Matching a set minimum direct gap among crystals of space group Ima2

Among 8 crystals of space group Ima2, the search looks for a minimum direct gap of 1.520 eV, within 0.030 eV. Each candidate is calculated in turn with PBE in GPAW 26.7.0. The volume per atom of each candidate, known from earlier calculations:

| candidate | volume per atom (Å³) |
|---|---|
| RbNaGeAs2 | 33.059 |
| CsNaGeAs2 | 35.784 |
| SiO2 | 18.471 |
| KNaGeAs2 | 29.174 |
| Sn2SeS3 | 25.215 |
| Ba2In2O5 | 17.594 |
| GeSnN2 | 14.377 |
| Sr2In2O5 | 16.073 |

Among crystals of space group Ima2, a larger volume per atom has mostly gone with a smaller minimum direct gap in earlier results, and the choice follows this.

The first candidate is Sr2In2O5. Its minimum direct gap comes out at 0.994 eV.

The result falls short, so the search moves to a smaller volume per atom: GeSnN2 (14.377 Å³) yields 1.537 eV.

This crystal is the one looked for, found after two runs.